## Search over pressure for the density of InAs (zinc blende)

Calculations with HSE06 in VASP determine the pressure at which the density of InAs (zinc blende) comes to 5.64 g/cm³, within 0.02 g/cm³. Runs are available only at 0, 1, 2, 3 and 4 GPa.

A first calculation at 0 GPa yields 5.55 g/cm³. It is known that pressure raises the density. The value so far being too low, 1 GPa was chosen next and gave 5.64 g/cm³. This lies within the tolerance of the target, so the search ends.